## Tuning the lattice parameter a of HfSi2 (Cmcm) through the share of Si replaced by Ga

To find the share of Si replaced by Ga at which HfSi2 (Cmcm) attains a lattice parameter a of 3.681 Å, within 0.001 Å, we performed a series of r2SCAN calculations with the unnamed plane-wave code. Since runs are possible only at 0, 2.78, 5 and 12.5 %, the answer is restricted to these values.

The search started from 5 %, which gives a value of 3.665 Å. Being too low, this result called for a second run to establish the direction of change. At 12.5 %, we obtain 3.680 Å. This is close enough to the target of 3.681 Å to fall within the tolerance, which ended the search.